AlN (rock salt): choosing the strain along [111] under uniaxial stress to obtain a given minimum direct gap

For AlN (rock salt), the aim is a minimum direct gap of 5.661 eV, within 0.007 eV, and the quantity to be varied is the strain along [111] under uniaxial stress. The calculations were carried out at the PBE+D3 level in VASP 6.6.1. Calculations are, however, available only at -1, 0, +1 and +2 %, so the answer must be drawn from these settings alone.

At +2 %, the calculation yields 5.269 eV. At the extreme setting tried first, the value came out too low. This leaves only the settings on one side of it, and of these +1 % is the next to be tried, yielding 5.462 eV. On a linear estimate, the target should be met at approximately 0.0 %. The closest setting on offer is 0 %, and there the result is 5.641 eV. Continuing in the same direction to -1 %, one obtains 5.658 eV. With the target met to within the tolerance, nothing further is required.